This search goes through 14 crystals that contain aluminium, one at a time, until one shows a band gap of 3.2 eV within 0.2 eV. Method: rSCAN in VASP 6.6.1. These calculations use structures previously relaxed with r2SCAN.

Candidates with their known mean atomic mass:

| candidate | structure | mean atomic mass (u) |
|---|---|---|
| AlCd2AgSe4 | I-42m | 84 |
| YScAlInN4 | Cm | 41 |
| GaAlN2 | P3m1 | 31 |
| TiNbAlC | P-3m1 | 45 |
| AlGaIn6N8 | P3m1 | 56 |
| ScAl2InO6 | R3 | 31 |
| Al2In3As3P2 | R3m | 69 |
| TaAl3Ru2 | P4mm | 77 |
| BaSrNbAlO6 | I4/mmm | 44 |
| AlGaIn6P8 | Amm2 | 65 |
| Sc2Al | P6_3/mmc | 39 |
| AlGaInSb3 | Pm | 96 |
| AlIn5SbAs3PN | P1 | 83 |
| ZnAl4CdO8 | F-43m | 30 |

Guide for the choice: in earlier results for crystals that contain aluminium, mean atomic mass and band gap mostly move in opposite directions, a higher mean atomic mass with a smaller band gap.

The search begins with TiNbAlC, whose band gap is 0.0 eV. Since the value is too low, ZnAl4CdO8 is tried next for its lower mean atomic mass of 30 u. It gives 3.9 eV. The value lies above the target. A higher mean atomic mass is called for, and Sc2Al, at 39 u, gives 0.0 eV. To raise the result, the next crystal has a lower mean atomic mass: GaAlN2, at 31 u. Its calculation gives 3.3 eV. Found after four runs: this crystal is within the tolerance of the target value.